The aim here is to find at which pressure the volume per atom of La (bcc) comes to 32.342 Å³, within 0.300 Å³. I answer this with MACE-MPA-0 calculations in MACE. Calculations can be carried out only at the following settings: 0, 1, 2 and 4 GPa.

My first run used 0 GPa and gave a value of 38.596 Å³. The value obtained so far was too high. Since pressure lowers the volume per atom, I chose 2 GPa as the next setting, which gave 34.627 Å³.

The last two runs, joined by a straight line, point to about 3.2 GPa. At 4 GPa, the closest available setting, I obtained 32.365 Å³. With this value inside the tolerance, I stopped the search after three runs in total.